Crystals of four elements screened for a prescribed mean nearest-neighbour distance

From a set of 15 crystals of four elements, a crystal with a mean nearest-neighbour distance of 2.6252 Å, allowing a deviation of 0.0400 Å, is to be found. Each candidate is calculated individually in Quantum ESPRESSO at the PBEsol level.

Before the search, the mean atomic mass of each candidate is already available, as shown in the following table.

| candidate | mean atomic mass (u) |
|---|---|
| Al3NiCuIr (P4mm) | 66 |
| CdCu2SnTe4 (I-42m) | 109 |
| AlGaIn2Sb4 (P3m1) | 102 |
| La2Al6AuPt (Cm) | 83 |
| Nb3Al2WC2 (P3m1) | 68 |
| HfNiRuSi2 (I-4m2) | 79 |
| GeSb2Te2Se2 (R-3m) | 104 |
| TaVIn2O8 (Amm2) | 49 |
| AlGa7As5P3 (Pm) | 61 |
| ZrHf2CN2 (Pm) | 81 |
| InFeAgPd (F-43m) | 96 |
| Zr3Nb2WN6 (Cmmm) | 61 |
| TaNbVC2 (R3m) | 70 |
| Mg2SiGeO6 (R3) | 25 |
| Cd3Hg3Se2S4 (Cm) | 102 |

For crystals of four elements, it is known from earlier results that a higher mean atomic mass is mostly accompanied by a larger mean nearest-neighbour distance. This trend is used to select the next candidate. The calculation of GeSb2Te2Se2 is carried out first and gives 2.8762 Å. A lower mean atomic mass is sought in the next candidate because the last result lies above the target. This leads to La2Al6AuPt, with 83 u, which gives 2.6227 Å. With this result inside the tolerance, the crystal is identified as the one sought, after two runs.